Of 10 films with (100) faces, one is sought whose electron affinity comes to 4.526 eV, within 0.040 eV. Each candidate is calculated in turn with r2SCAN+D3(BJ) in VASP. Relaxation of the crystal structures was done first, with r2SCAN.

The table gives the band gap of the candidates, known from earlier calculations.

| candidate | crystal structure | film | band gap (eV) |
|---|---|---|---|
| NaZnSb(100) | P4/nmm | 11.0 Å | 0.21 |
| Zn3TeSeS(100) | Imm2 | 8.1 Å | 2.01 |
| SiO2(100) | C222_1 | 13.0 Å | 2.62 |
| NaAlSi(100) | P4/nmm | 12.3 Å | 0.17 |
| Al2GaSb2As(100) | Imm2 | 8.6 Å | 1.17 |
| CdHgS2(100) | Pca2_1 | 3.6 Å | 1.72 |
| Al2InSb3(100) | Imm2 | 8.9 Å | 1.07 |
| AlInP2(100) | P-4m2 | 18.0 Å | 1.38 |
| Cd3Se2S(100) | I-4m2 | 8.6 Å | 1.83 |
| In2O3(100) | C2/m | 11.6 Å | 1.24 |

Earlier results for films with (100) faces show that those with a larger band gap mostly have a larger electron affinity. This guides the choice among the candidates.

Starting with NaAlSi(100), the result is 3.275 eV.

The result is too low. A crystal with a larger band gap follows, CdHgS2(100) at 1.72 eV, and gives 4.019 eV.

The value is too low. With a larger band gap of 2.62 eV, SiO2(100) is next and gives 4.525 eV.

This crystal meets the target of 4.526 eV within the tolerance and is the one that was looked for.